At what biaxial strain in the (001) plane does the band gap of FeS2 (Pnnm) reach 1.40 eV, within 0.02 eV? Calculations with r2SCAN in GPAW answer this. Only -1.5, 0, +1.5 and +3 % are open to calculation.

The first setting tried is 0 %. It yields 1.30 eV. The value is too low, and one point gives no direction. A second run at +3 % gives 1.04 eV. A straight line through the last two results points to -1.2 %. The nearest setting we can use is -1.5 %. It gives 1.39 eV. The target is 1.40 eV, and this result lies within the tolerance. We stop here.